Question: at which pressure does the maximum atomic spin moment of CrFe4SiB2 (I4/mcm) reach 1.89 μB, within 0.01 μB? Calculations with r2SCAN in VASP answer it. Before these calculations, the crystal structures had been relaxed with PBEsol. The only available settings are 0, 2.5, 5 and 10 GPa.

The first run, at 0 GPa, gives 2.01 μB. Because the first run already sits at the end of the available range and its result is too high, the search continues on the one remaining side with 2.5 GPa, which yields 1.99 μB. Still short of the target, the search goes further to 5 GPa: 1.96 μB. Drawing a straight line through the last two results puts the target near 10.8 GPa. The closest available setting is 10 GPa, which gives 1.89 μB. With this result inside the tolerance, the search is complete.